Finding the pressure that gives CoRuSi4 (R-3m) a chosen lattice parameter a

The question is at which pressure the lattice parameter a of CoRuSi4 (R-3m) reaches 3.73 Å, within 0.01 Å. Calculations with PET-OMat-S in UPET answer it. Each run must use one of the settings 0, 2.5, 5 and 7.5 GPa.

Starting at 0 GPa gives a value of 3.79 Å. The result up to now is too high. The relevant fact is that pressure usually shortens the lattice parameters. This points toward 2.5 GPa. At 2.5 GPa the value is 3.77 Å.

A straight line through the last two runs reaches the target at about 7.5 GPa. The nearest available setting is 7.5 GPa. It gives 3.73 Å. This is close enough to the target. No further runs are needed.